**Search over biaxial strain in the (001) plane for a target band gap in GeSnN2 (Ima2)**

For GeSnN2 (Ima2), we searched for the biaxial strain in the (001) plane at which the band gap equals 0.866 eV to within 0.005 eV, using r2SCAN as implemented in VASP. The geometries entering these calculations come from a prior relaxation with PBEsol. Only the settings 0, +0.5, +1 and +1.5 % are accessible in these calculations.

At +0.5 %, the first calculation yields 0.834 eV. This lies below the target. To learn in which direction the value changes, a second run was made at +1.5 %, giving 0.903 eV. Fitting a straight line to the last two points gives an estimate of about +0.96 %. The next run is at the nearest available setting, +1 %, and gives 0.868 eV. That result lies within the tolerance, so the search stops after three runs.

For reference, every run discussed so far is collected in the following table in the order it was made.

```
strain (%)  band gap (eV)
0.5                 0.834
1.5                 0.903
1                   0.868
```